Which biaxial strain in the (11-20) plane gives Zn2Cd3Se5 (R3m) the minimum direct gap we want

What biaxial strain in the (11-20) plane puts the minimum direct gap of Zn2Cd3Se5 (R3m) at 0.392 eV? Within 0.007 eV is good enough. We try settings one by one with PBEsol in Quantum ESPRESSO 7.5. Runs are possible at 0, +0.5, +1 and +1.5 %. That's the full list.

At +0.5 %, the result is 0.482 eV. That's our starting point.

The value is too high. To see which way it moves, we need a second run. At +1.5 % it's 0.391 eV. Close enough to 0.392 eV. We can stop.